The task is to find the biaxial strain in the (110) plane at which NbAs (I4_1md) has an in-plane stress of −5.90 GPa. A deviation of 0.90 GPa is allowed. Each run uses SCAN in VASP 6.6.1. The runs are limited to -2, -1, +1 and +2 %.

We begin with +2 %. This gives 6.86 GPa. Our value is too high. It is known that more stretching needs more tensile stress. This points to +1 % as the next setting. With +1 %, the value is 3.72 GPa. By a straight line through the last two points, the target lies at about −2.1 %. We run at −2 %, the nearest setting. This gives −8.70 GPa. The last two runs give a linear estimate of about −1.3 %. The nearest available setting is −1 %. There we get −4.15 GPa. The settings −2 % and −1 % sit next to each other, and −5.90 GPa lies between their results. The tolerance is not met by either. The nearest result is −4.15 GPa, from −1 %. A straight line through both results crosses −5.90 GPa at about −1.4 %.